**Matching a wanted ionisation energy among films with (110) faces**

In this exercise we look among 11 films with (110) faces for one with an ionisation energy of 5.44 eV, within 0.10 eV. The ionisation energy is calculated for one candidate at a time with TPSS in VASP 6.6.1. The crystal structures used here had been relaxed beforehand with PBE.

Earlier calculations already give the band gap for each candidate, as listed in the following table.

| candidate | crystal structure | film | band gap (eV) |
|---|---|---|---|
| InAs(110) | zinc blende | 13.1 Å | 0.59 |
| RbAu(110) | CsCl type | 14.8 Å | 0.78 |
| TiO2(110) | rutile | 13.1 Å | 2.16 |
| NbN(110) | I4_1md | 7.2 Å | 0.17 |
| SnO2(110) | – | 7 Å, Sn at the surface | 1.65 |
| SiO2(110) | C222_1 | 13.2 Å | 1.79 |
| GaSb(110) | zinc blende | 4.4 Å | 0.99 |
| AlP(110) | zinc blende | 7.8 Å | 1.55 |
| ZnO(110) | zinc blende | 9.8 Å | 1.22 |
| Li3As(110) | Fm-3m | 19.5 Å | 1.32 |
| MgSiN2(110) | I-42d | 9.8 Å | 2.69 |

The choice of candidates is guided by earlier results for films with (110) faces, in which a larger band gap mostly comes with a higher ionisation energy.

1. The calculation for RbAu(110), our first candidate, yields 3.46 eV.
2. That falls short of the target, so we move to SiO2(110), which has a larger band gap of 1.79 eV. The calculation gives 6.54 eV.
3. From the last two results, a linear estimate gives a band gap of roughly 1.43 eV. Among the candidates left, Li3As(110) is nearest with 1.32 eV. The result is 3.96 eV.
4. A straight line through the last two results puts the target at a band gap of about 1.59 eV. Nearest remaining: AlP(110) (1.55 eV), which gives 5.85 eV.

The results collected so far, read together with the rule behind the search, place the band gap of the wanted crystal between 1.32 eV and 1.55 eV. Since no candidate that remains untried has a band gap in that interval, the search stops here. The nearest value came from AlP(110), which gave 5.85 eV.